Calculations with PBEsol in the unnamed plane-wave code are used to determine the biaxial strain in the (001) plane at which SiO2 (C222_1) attains a density of 2.151 g/cm³, to within 0.004 g/cm³. The search is confined to the settings -1, -0.5, 0, +0.5 and +1 %, since these are the only ones at which a run can be made.

The search opens with a run at 0 %, which gives 2.174 g/cm³.

It is known that stretching a crystal usually lowers its density. With the current value too high, this fixes the side on which the search must continue, and the run with +0.5 % returned 2.153 g/cm³. The result falls within the tolerance of the target, and the search is complete after two runs.